## Selecting the biaxial strain in the (0001) plane for a given volume per atom in Ga2In3P5 (R3m)

At which biaxial strain in the (0001) plane does the volume per atom of Ga2In3P5 (R3m) come to 22.4 Å³, within a tolerance of 0.1 Å³? Calculations with LDA, carried out in CP2K, are used to answer this. Runs were possible at -4.5, -3, -1.5 and 0 % only, and the discussion below is confined to these settings.

Beginning at 0 %, the first run returns 22.8 Å³.

At -1.5 %, the calculation gives 22.3 Å³. This setting was selected because the preceding value was too high and because stretching a crystal usually gives it more volume. The result agrees with the target of 22.4 Å³ to within the tolerance, so no further runs are required.